At which biaxial strain in the (11-20) plane would the volume per atom of In2O3 (R-3c) come to 13.332 Å³, within 0.020 Å³? We answered this with PET-OMat-S+D3(BJ) runs in UPET 0.3.1. Only the settings -1, 0, +1 and +2 % were accessible to the calculations.

We started at 0 %, which gave 13.041 Å³.

So far the value had been too low. As stretching a crystal usually gives it more volume, the search continued at +1 %, where the result was 13.183 Å³.

A straight line through the last two runs reached the target at about +2.0 %. The nearest available setting was +2 %, which gave 13.322 Å³.

That met the target. The final setting was +2 %, giving 13.322 Å³, after three runs.